## Screening crystals that contain arsenic for a target minimum direct gap

Which of 15 crystals that contain arsenic has a minimum direct gap of 0.48 eV, within 0.07 eV? The candidates were calculated one at a time with r2SCAN in VASP 6.6.1 to answer this. Each structure entered these calculations after a prior relaxation with PBEsol.

For every candidate, the table below gives the mean atomic mass, which was known beforehand.

| candidate | mean atomic mass (u) |
|---|---|
| As4N3F3 (C2/m) | 40 |
| Al2InAs3 (Cm) | 66 |
| PtAs2 (Pa-3) | 115 |
| Al2GaBAs4 (P3m1) | 54 |
| Al2AsP (Cm) | 40 |
| Li16Ta2As8O (R-3) | 40 |
| Al3Ga2AsP4 (Cm) | 42 |
| Ag3AsS3 (R3c) | 71 |
| Ga2In4As5P (P3m1) | 84 |
| Ga2InAs3 (I-4m2) | 80 |
| Na2Mg2SbAs (Pmma) | 49 |
| Ga2In2As3P (Pm) | 78 |
| BaMnAsF (P4/nmm) | 72 |
| Al3Sb2As (P3m1) | 67 |
| Ga3SbAs2 (Imm2) | 80 |

Earlier results for crystals that contain arsenic show that those with a higher mean atomic mass mostly have a smaller minimum direct gap, and this guided the choice of candidates.

Al3Ga2AsP4 is taken first, and its minimum direct gap comes to 2.27 eV. To bring the value down, the search moves to a higher mean atomic mass and takes Ga2In4As5P (84 u), which gives 0.21 eV. A linear estimate from the two latest results places the target near a mean atomic mass of 78 u, so Ga2In2As3P, whose mean atomic mass of 78 u is the closest among those remaining, is next. It gives 0.58 eV. The value is too high, which points to a crystal with a higher mean atomic mass, and Ga2InAs3, whose mean atomic mass is 80 u, yields 0.50 eV. The value is close enough to 0.48 eV to identify this crystal as the one sought, after four runs.